Finding the biaxial strain in the (0001) plane that gives Zn2GaInO5 (P6_3/mmc) the density we want

I searched for the biaxial strain in the (0001) plane at which the density of Zn2GaInO5 (P6_3/mmc) is 5.754 g/cm³, give or take 0.010 g/cm³, using PET-OMat-S in UPET 0.3.1. The setup allows runs at -1.5, 0, +1.5 and +3 %, but not at any other setting.

At 0 %, the first result was 5.946 g/cm³. With the current value too high, and given that stretching a crystal usually lowers its density, the sensible next step was +3 %. It produced 5.758 g/cm³. That was close enough, so the search ended after two runs.